This exercise looks for a minimum direct gap of 3.798 eV, within 0.200 eV, among 11 crystals of three elements. Candidates are run one after the other with HSE06@PBE in GPAW. All structures had been relaxed beforehand with PBEsol.

Each candidate's mean atomic mass is already available. The table lists it.

```
candidate          mean atomic mass (u)
Cd4Te3Se (Pm)                       114
Cs3Bi2Cl9 (P321)                     81
SrHfO3 (Imma)                        63
Pb2TeSe (Pmc2_1)                    155
In3AsP2 (Imm2)                       80
YPO4 (I4_1/amd)                      31
Zn4TeSe3 (P3m1)                      78
GeCO4 (P2)                           25
BaGeO3 (P6_3/mmc)                    52
ZrCdO3 (R3c)                         50
BC2N (Pmm2)                          12
```

Earlier results for crystals of three elements show that those with a higher mean atomic mass mostly have a smaller minimum direct gap. This guides the choice of the next candidate.

First we calculate SrHfO3: the minimum direct gap is 5.953 eV. This is too high, so the next candidate has a higher mean atomic mass: Cd4Te3Se, with 114 u. It gives 1.216 eV. A straight line through the last two results puts the target at a mean atomic mass of about 86 u. Of those left, Cs3Bi2Cl9 comes nearest (81 u), and it gives 3.850 eV. This crystal is the one that was looked for, and the search ends.